The aim here is to find the shear strain between [001] and [110] that gives NbFeSb (half-Heusler) a mean nearest-neighbour distance of 2.4944 Å, within 0.0050 Å. I ran the calculations with r2SCAN in VASP 6.6.1. The settings are limited to 0, +2.25, +4.5 and +6.75 %, so any run has to use one of them.

At 0 %, the first run gave 2.5647 Å.

Starting from the extreme setting gave a result above the target, so there was only one direction left to go. I moved to +4.5 %, and the result was 2.5104 Å.

A linear estimate from the last two runs points to about +5.8 %. I used +6.75 %, the closest available setting, and it gave 2.4846 Å.

This search ended without a match. +4.5 % and +6.75 % are next to each other among the available settings, and their results enclose 2.4944 Å, yet both fall outside the tolerance. I record +6.75 % as the closest, with 2.4846 Å. Interpolating linearly between them puts the target at about +5.9 %.